The mean nearest-neighbour distance should be 2.04 Å, within 0.05 Å. Candidates: 12 crystals of space group Pm-3m, calculated in turn with PBEsol in VASP. The table lists the mean atomic mass, known beforehand, for each candidate.

| candidate | mean atomic mass (u) |
|---|---|
| Fe3NiO | 48.45 |
| Cs3NaCl4 | 70.44 |
| GdPd3B | 97.46 |
| La3AlN | 91.54 |
| Al3InSe4 | 63.96 |
| Sn4As3P | 91.32 |
| Ca3PbTe4 | 104.73 |
| GaIn3As4 | 89.23 |
| Lu3ScSb4 | 132.11 |
| Cr4C3N | 32.25 |
| RbAg3Br4 | 91.09 |
| V3InN4 | 40.46 |

For crystals of space group Pm-3m, earlier results link mean atomic mass and mean nearest-neighbour distance: where the mean atomic mass is higher, the mean nearest-neighbour distance is mostly larger as well. This sets the order of the search. The search starts at Lu3ScSb4, which gives a mean nearest-neighbour distance of 2.98 Å. The result is too high. Moving to a lower mean atomic mass, Cs3NaCl4 at 70.44 u gives 3.36 Å. The rule of thumb fails for Cs3NaCl4: its result moved away from the target. So mean atomic mass is not the only factor. The search goes on. To bring the value down, Cr4C3N is chosen for its lower mean atomic mass (32.25 u). Result: 2.02 Å. This crystal meets the target within the tolerance. The search stops here.